This search covers 11 crystals that contain hafnium. The target is a band gap of 2.0 eV, within 0.2 eV. We run PBE in CP2K for one candidate at a time.

The table below shows the mean nearest-neighbour distance for each candidate. These values come from earlier calculations.

| candidate | structure | mean nearest-neighbour distance (Å) |
|---|---|---|
| Zr2HfGeO8 | P2/m | 2.03 |
| CsRbHfF6 | P3m1 | 2.24 |
| HfTiCu2Ge2 | Cmmm | 2.60 |
| Hf3Ge3N8 | Pm | 1.92 |
| HfTi2SnS8 | C2/m | 2.47 |
| MgHf2O5 | Cmcm | 2.01 |
| Hf3Fe3GePb2 | P-6 | 2.62 |
| HfTiO4 | R-3m | 2.11 |
| HfW2O6 | C2 | 1.91 |
| HfTi7Si7Ge | Pm | 2.51 |
| HfIr3 | Cu3Au type | 2.80 |

We use a trend from earlier results. In crystals that contain hafnium, a larger mean nearest-neighbour distance usually comes with a smaller band gap.

1. First we calculate HfIr3. Its band gap is 0.0 eV.
2. This falls short. We try HfTi7Si7Ge, with a smaller mean nearest-neighbour distance of 2.51 Å. It gives 0.0 eV.
3. This is too low. So we pick a crystal with a smaller mean nearest-neighbour distance: HfTiO4, with 2.11 Å. It gives 1.5 eV.
4. A linear estimate from the last two results gives a mean nearest-neighbour distance of about 1.98 Å. Among the crystals left, MgHf2O5 is nearest, at 2.01 Å. It gives 5.0 eV.
5. A straight line through the last two results reaches the target at a mean nearest-neighbour distance of about 2.10 Å. The nearest remaining candidate is Zr2HfGeO8, with 2.03 Å. We get 2.0 eV.

This is the crystal we were looking for.